A target effective electron mass among crystals that contain scandium

Which of these 15 crystals that contain scandium reaches an effective electron mass of 0.999 mₑ? A miss of up to 0.030 mₑ is allowed. We compute the effective electron mass of one candidate after another, using PBE in FLEUR. Before these calculations, each crystal structure had been relaxed with PBEsol. From earlier calculations we have the band gap of all candidates. The table lists them.

```
candidate	structure	band gap (eV)
CuScO2	P6_3/mmc	2.3
Mg2Sc2GaInC4	I-42m	0.4
Y2ScInN4	Cm	1.0
Y6ScInN8	P2/m	0.5
Sc5GaN6	C2/m	0.3
Lu2ScAlO6	P4/mmm	2.7
LuScO3	P3m1	3.6
YSc2AlN4	I4/mmm	0.4
ScInN2	P-4m2	1.3
Sc2AlGaN4	P3m1	2.8
ScInBi2O6	R-3	2.7
Sc2AlInN4	I4/mmm	0.8
Sc5AlN6	Cm	0.7
ScAlInN3	P3m1	1.7
Sc2AlN3	P-3m1	0.4
```

In crystals that contain scandium, band gap and effective electron mass mostly move together. Those with a larger band gap tend to have a larger effective electron mass. We choose with this in mind.

We begin with Sc5AlN6. It gives 0.431 mₑ. Too low. The next candidate should have a larger band gap. We take Sc2AlGaN4 (2.8 eV), which gives 0.302 mₑ. Sc2AlGaN4 does not follow the rule of thumb. Its result is further from the target. Other things besides the band gap matter, so we press on. A larger band gap should bring the value up. So we try LuScO3, at 3.6 eV. The result is 1.009 mₑ. This crystal meets the target of 0.999 mₑ. The search is complete.